**A crystal with a set mean nearest-neighbour distance, chosen from crystals of two elements**

The task is to find, among 11 crystals of two elements, a crystal whose mean nearest-neighbour distance lies within 0.040 Å of 1.958 Å. Candidates are calculated one after the other with PET-OMAD-S+D3(BJ) in UPET.

The following table lists the candidates and their mean atomic masses, which are already known.

| candidate | structure | mean atomic mass (u) |
|---|---|---|
| CdSb | Pbca | 117 |
| As2Se3 | R-3m | 77 |
| OsAs2 | Pnnm | 113 |
| BaCl2 | fluorite | 69 |
| TiO2 | rutile | 27 |
| BiSe | P-3m1 | 144 |
| GaAs | wurtzite | 72 |
| Cu2O | Pn-3m | 48 |
| BP | zinc blende | 21 |
| CdS | wurtzite | 72 |
| MgS | P6_3mc | 28 |

Among crystals of two elements, a higher mean atomic mass has mostly gone with a larger mean nearest-neighbour distance in earlier results, and the search uses this as a guide.

Starting with OsAs2, the calculation gives 2.421 Å. This is above the target, and BaCl2 is chosen next for its lower mean atomic mass of 69 u. It yields 3.102 Å. Against the rule of thumb, BaCl2 took the result further from the target. The mean atomic mass is therefore not all that matters, and the search proceeds. With the value too high, a candidate with a lower mean atomic mass follows. TiO2, whose mean atomic mass is 27 u, gives 1.935 Å. This is the crystal sought, since its result meets the target of 1.958 Å.